**Finding the pressure that gives Si5Ge6Pb (P3m1) a chosen lattice parameter a**

This section looks for the pressure that gives Si5Ge6Pb (P3m1) a lattice parameter a of 3.9702 Å, allowing a tolerance of 0.0010 Å. The calculations were carried out with MACE-MPA-0 in MACE 0.3.16. Only a fixed set of settings was available for the calculations, namely 0, 0.5, 1 and 1.5 GPa, so the answer has to be one of these.

At 0 GPa, the first calculation gives 3.9987 Å. It is known that pressure usually shortens the lattice parameters. As the result up to this point was too high, this pointed towards 0.5 GPa, which gave 3.9890 Å. A linear estimate from the last two runs puts the target at roughly 1.47 GPa, so the next run was at 1.5 GPa, the closest setting available. It gives 3.9704 Å. This is close enough to 3.9702 Å to meet the tolerance, and so the search ended.